I ask which of 11 crystals that contain hafnium has a band gap of 0.653 eV, within 0.040 eV, and calculate the band gap for one candidate at a time with revPBE in GPAW. Before these calculations I relaxed the crystal structures with a different method, PBE+D3(BJ).

Each candidate's mean atomic mass is given below. These values are known before the search starts.

```
candidate   structure  mean atomic mass (u)
HfSn2Se3S3       P3m1                    83
HfSeS              Cm                    97
ZrHf3S8         P-3m1                    74
HfCl4            P2/c                    64
HfPtSe2S2        P2/m                    99
Hf2TeSeS2        P3m1                   105
HfSnSe3S         P3m1                    94
Hf2PtSnS8        P2/m                    77
HfTiN2Cl2      P2_1/m                    54
HfTeS            P3m1                   113
HfReSeS3         P3m1                    90
```

Among crystals that contain hafnium, a higher mean atomic mass has mostly gone with a smaller band gap in earlier results. I let this guide which candidate to try.

A first calculation, for HfReSeS3, gives a band gap of 0.000 eV.

That is too low, so I turn to a crystal with a lower mean atomic mass: Hf2PtSnS8, whose mean atomic mass is 77 u. It gives 0.685 eV.

The search is complete after two runs, since this is the crystal sought.